Exercise: the in-plane stress of Ba2ZrSnO6 (P4/mmm) as a function of the biaxial strain in the (001) plane

For Ba2ZrSnO6 (P4/mmm), we look for the biaxial strain in the (001) plane at which the in-plane stress comes to -7.278 GPa, allowing a deviation of 1.000 GPa. Each run uses LDA in SIESTA. Calculations are available only at the following settings: -2.4, -1.2, +1.2 and +2.4 %.

To start, we try +2.4 %, which gives 7.712 GPa. Recall that more stretching needs more tensile stress. The value so far being too high, the next run takes +1.2 %, and the result is 4.075 GPa.

A straight line through the last two runs reaches the target at about -2.5 %. The nearest available setting is -2.4 %, which gives -10.165 GPa. From a linear estimate based on the last two results, the target lies near -1.7 %. At -1.2 %, the closest setting, the result is -4.722 GPa. Both neighbours, -2.4 % and -1.2 %, miss the target of -7.278 GPa, although it lies between their results. The nearer is -1.2 %, with -4.722 GPa. By linear interpolation, the target would be met at about -1.8 %.